Using PET-MAD-S 1.6 in UPET, we calculate the elastic constant C13 of 13 crystals that contain gallium one at a time until one comes to 120.5 GPa, within 4.0 GPa.

From earlier calculations, the candidates have these values of volume per atom:

| candidate | volume per atom (Å³) |
|---|---|
| AlGaSbP (P3m1) | 24.770 |
| Ga5GePb2 (P3m1) | 24.914 |
| Ga4Sb2PN (R3m) | 22.094 |
| HfGaP2F (P-6m2) | 18.760 |
| ScGaP2 (R-3m) | 17.982 |
| AlGaBi2 (P-4m2) | 32.253 |
| GaBAsN (R3m) | 12.688 |
| YGa6InN8 (P-42m) | 12.626 |
| GaPO4 (I-4) | 14.814 |
| Ga3SbAs2 (P3m1) | 24.816 |
| LiSc2Ga2 (P4/mbm) | 19.419 |
| VGaPb2O6 (P4/mmm) | 11.707 |
| Al3Ga4As4P3 (R3m) | 21.765 |

Among crystals that contain gallium, a larger volume per atom has mostly gone together with a lower elastic constant C13 in earlier results, and we use this to choose.

The search begins with HfGaP2F, which gives 68.8 GPa. The result lies below the target. We therefore move to VGaPb2O6, with a smaller volume per atom of 11.707 Å³, and obtain 122.3 GPa. This result is within the tolerance of the target value, so the search stops, having needed two runs.